Which of 13 crystals of space group P1 that contain phosphorus has a volume per atom of 23.7 Å³, within 0.4 Å³? We calculate the volume per atom for one candidate at a time, with r2SCAN in the unnamed code.

The table gives the known mean atomic mass of each candidate.

```
candidate      mean atomic mass (u)
Al2GaSbAsP                     58.6
AlGaIn4As4P2                   76.5
TiVP4O14                       22.3
Cd2SiGeAs3P                    72.7
Nb4As3P                        78.4
PtPb3P2                       146.4
AlGa3InBP6                     45.6
Al2GaIn3P6                     54.5
Al2In4SbAs3P2                  76.8
AlGa4Sb3AsP                    77.7
Ga6In6Sb9AsP2                  97.5
Al4Ga2SbAs3P2                  54.7
AlGa4InAs3P3                   61.5
```

For crystals of space group P1 that contain phosphorus, earlier results link mean atomic mass and volume per atom. Where the mean atomic mass is higher, the volume per atom is mostly larger too. This helps us pick candidates.

First we calculate AlGa4InAs3P3. Its volume per atom is 22.4 Å³. The value is below the target. Next comes Cd2SiGeAs3P, whose mean atomic mass is higher at 72.7 u. The result is 23.9 Å³. This crystal meets the target of 23.7 Å³. The search ends after two runs.